For MgZnW2O8 (P2), the biaxial strain in the (001) plane is sought at which the density comes to 7.22 g/cm³, within 0.01 g/cm³. Each run is a calculation with PET-OMAD-S in UPET. The set of settings at which calculations were possible is limited to 0, +1, +2 and +3 %.

At 0 %, the initial run yields 7.39 g/cm³. The search has so far produced a value that is too high. As stretching a crystal usually lowers its density, the next run is made at +1 %, which returns 7.30 g/cm³. A straight line through the last two results reaches the target at about +1.9 %. The nearest available setting is +2 %, which gives 7.21 g/cm³. This lies within the tolerance around the target of 7.22 g/cm³, and the search ends after three runs.